**Screening crystals of space group Cm for a chosen band gap**

Among 11 crystals of space group Cm, we are looking for one with a band gap of 0.72 eV, within 0.06 eV. We compute the band gap for one crystal after another, using SCAN in GPAW 26.7.0. Before any of this, the structures had already been relaxed with PBE. The table below gives the mean atomic mass of each candidate, which we know in advance.

| candidate | mean atomic mass (u) |
|---|---|
| Al8SbP7 | 34.65 |
| Nb4AsP3 | 67.43 |
| GaInAs2 | 83.60 |
| Al5GaSbP5 | 40.11 |
| YAlInN3 | 45.45 |
| Al5In2As6P | 60.36 |
| Ga8SbP7 | 56.02 |
| Cs2Rb2Se3S3 | 76.98 |
| ScAl2GaN4 | 28.08 |
| AlGaIn3Sb5 | 105.00 |
| In8SbP7 | 78.57 |

For crystals of space group Cm, earlier results suggest that a higher mean atomic mass mostly goes with a smaller band gap. That tells us which candidate to try.

Starting with GaInAs2, the band gap is 0.00 eV. With the value below the target, Nb4AsP3 is tried next for its lower mean atomic mass of 67.43 u. The result is 0.00 eV. This is below the target. The next crystal is Ga8SbP7, whose mean atomic mass of 56.02 u is lower. It gives 0.72 eV. This is the crystal we were looking for, so the search ends here.